Which of these 13 crystals that contain palladium reaches a Fermi velocity of 5.492 ×10⁵ m/s, within 0.100 ×10⁵ m/s? We find out by running PBE in SIESTA 5.4.2 on one candidate after another. The table lists the volume per atom of each candidate, as known from earlier calculations.

| candidate | structure | volume per atom (Å³) |
|---|---|---|
| AgPd3 | Cmmm | 15.8 |
| PdIr | R-3m | 14.8 |
| FePd3 | C2/m | 14.7 |
| CdPdPtSb | P3m1 | 20.9 |
| TiPd | CsCl type | 16.0 |
| CoNiPdPt | Pmmm | 13.4 |
| Ni2Pd | P-3m1 | 12.6 |
| CaPdSO | Pmmm | 17.7 |
| SrPd | Cmcm | 27.6 |
| PdPtAsI | P3m1 | 21.8 |
| PdMoSi | half-Heusler | 17.4 |
| LaCdCuPd | F-43m | 21.3 |
| PdPt | P4/mmm | 15.4 |

The choice is guided by earlier results for crystals that contain palladium, in which those with a larger volume per atom mostly have a higher Fermi velocity. The first candidate, AgPd3, comes out at 3.257 ×10⁵ m/s. The value is too low. Going to a larger volume per atom, the next candidate is LaCdCuPd at 21.3 Å³, giving 5.474 ×10⁵ m/s. Close enough to 5.492 ×10⁵ m/s. This crystal is the one we were after.